For Mg2CdAg (Heusler), we look for the pressure at which the minimum optical phonon frequency comes to 101.91 cm⁻¹ within 1.00 cm⁻¹. All runs use PBEsol and are done in VASP 6.6.1. Runs can be done at 0, 2, 4 and 8 GPa, but not at any setting in between or beyond.

We start at 2 GPa and get 86.37 cm⁻¹.
That is too low, and one run does not show which way to go, so a second run is made at 8 GPa. It gives 102.49 cm⁻¹.
This result is close enough, so no further runs are needed.